Screening crystals that contain tungsten for a target formation energy

Which of 11 crystals that contain tungsten has a formation energy of -1.81 eV/atom, within 0.09 eV/atom? Calculations in VASP with PBEsol answer this, one candidate after another. Earlier calculations give the mean nearest-neighbour distance of each candidate. The table lists them.

| candidate | structure | mean nearest-neighbour distance (Å) |
|---|---|---|
| TaW3 | Ama2 | 2.60 |
| TiW3 | Ama2 | 2.57 |
| W3PN2 | P-62c | 2.25 |
| W3SnO8 | Immm | 2.00 |
| TaNbW2O8 | Cmm2 | 1.99 |
| TaRuW | Amm2 | 2.67 |
| ZrTi2WC4 | R-3m | 2.18 |
| WSiO4 | I4_1md | 1.79 |
| AlWMo3S8 | R3m | 2.31 |
| CrW2B2C | Amm2 | 2.05 |
| TaNb2W5C6 | Pm | 2.15 |

Earlier results for crystals that contain tungsten show a pattern. Those with a larger mean nearest-neighbour distance mostly have a higher formation energy. This guides our choice among them. The search begins with TaRuW, which gives -0.05 eV/atom. This is above the target. A smaller mean nearest-neighbour distance should help. TaNb2W5C6 has a mean nearest-neighbour distance of 2.15 Å, and its result is -0.25 eV/atom. This result is too high. A crystal with a smaller mean nearest-neighbour distance is tried next. That is WSiO4, with a mean nearest-neighbour distance of 1.79 Å. It gives -2.20 eV/atom. This result is too low. A crystal with a larger mean nearest-neighbour distance is tried next. That is W3SnO8, with a mean nearest-neighbour distance of 2.00 Å. It gives -1.82 eV/atom. The result lies within the tolerance. So this is the crystal sought.